### Finding the share of S replaced by Se at which ZnS (zinc blende) reaches a target density

Calculations with Stillinger-Weber in LAMMPS are used to determine the share of S replaced by Se at which the density of ZnS (zinc blende) equals 4.957 g/cm³, within a tolerance of 0.060 g/cm³. The setup permits calculations at 0, 25, 50, 75 and 100 %, and no other values can be chosen.

The first run, at 50 %, gives 4.671 g/cm³. The result falls short of the target. With only one run, the direction is not yet known, so 0 % is tried next, giving 4.096 g/cm³. A straight line through the last two runs reaches the target at about 75 %. The nearest available setting is 75 %, which gives 4.985 g/cm³. With this value the target of 4.957 g/cm³ is met within the tolerance, and the search is finished.